For Ba2TiSnO6 (P4/mmm), the biaxial strain in the (001) plane is sought at which the minimum direct gap comes to 3.151 eV (within 0.005 eV). The runs use r2SCAN in VASP 6.6.1. The accessible settings are limited to 0, +0.8, +1.6 and +2.4 %.

Starting at 0 %, the result is 3.258 eV.

The value from the first run, taken at an end of the range, is too high. This leaves the settings on one side only, and +0.8 % comes next, giving 3.222 eV.

By a straight line through the last two points, the target lies at about +2.38 %. +2.4 % is nearest and gives 3.150 eV.

The target 3.151 eV is met within the tolerance, and the search ends.